Matching a required Debye temperature within crystals of space group Fm-3m that contain hydrogen

We calculate the Debye temperature of 9 crystals of space group Fm-3m that contain hydrogen one by one with MACE-MPA-0 in MACE until one lands within 20 K of 523 K. The following table gives the mean atomic mass of every candidate.

| candidate | mean atomic mass (u) |
|---|---|
| Cs2ScInH6 | 43 |
| Na2PtH6 | 27 |
| Ca2RuH6 | 21 |
| K2PtH6 | 31 |
| Rb2PtH6 | 41 |
| Ca2OsH6 | 31 |
| Cs2PtH6 | 52 |
| BaCaLi2H6 | 20 |
| Ca2FeH6 | 16 |

The choice draws on earlier results for crystals of space group Fm-3m that contain hydrogen: where the mean atomic mass is higher, the Debye temperature is mostly lower. The search begins with K2PtH6. Its Debye temperature comes out at 222 K. To raise the value, we pick a crystal with a lower mean atomic mass, Ca2FeH6 at 16 u. It gives 654 K. The linear estimate from the last two results points to a mean atomic mass near 21 u. We take Ca2RuH6 (21 u), the nearest of those left, and get 523 K. That result matches the target within the tolerance, and this crystal is the one the search looks for.